Finding the biaxial strain in the (110) plane that gives Al5CuW2 (P4/mmm) the wanted strain normal to the plane

The target is a strain normal to the plane of 0.570 % for Al5CuW2 (P4/mmm), within 0.050 %, and the setting to be found is the biaxial strain in the (110) plane. All runs use PET-MAD-S 1.6 in UPET 0.3.1. Only the settings -1.6, -0.8, +0.8 and +1.6 % can be used for the calculations.

We start at +0.8 %, which gives −0.262 %. With the result too low, the choice of the next setting follows from the fact that a crystal that is stretched in a plane usually gets thinner across it. Running −0.8 % gives 0.296 %.

The straight line through the last two points crosses the target at about −1.59 %. Running at −1.6 %, the closest available setting, gives 0.590 %. That is within the accepted range of the target, so the search finishes here.